## Which strain along [110] under uniaxial stress gives Ti3InN (Pm-3m) the maximum zone-centre phonon frequency without LO shift I want

To find the strain along [110] under uniaxial stress at which the maximum zone-centre phonon frequency without LO shift of Ti3InN (Pm-3m) comes to 617.1 cm⁻¹, give or take 1.0 cm⁻¹, I did a series of PBEsol runs in VASP 6.6.1. I have 0, +0.75, +1.5 and +2.25 % to choose from when setting up runs, and nothing in between.

Starting at 0 %, I get 598.0 cm⁻¹.

The next run uses +1.5 % and gives 616.9 cm⁻¹. I chose it because the first run, made at the extreme setting, gave a result that was too low, so only settings on one side were left. This meets the target of 617.1 cm⁻¹ within the tolerance, and I stopped after two runs.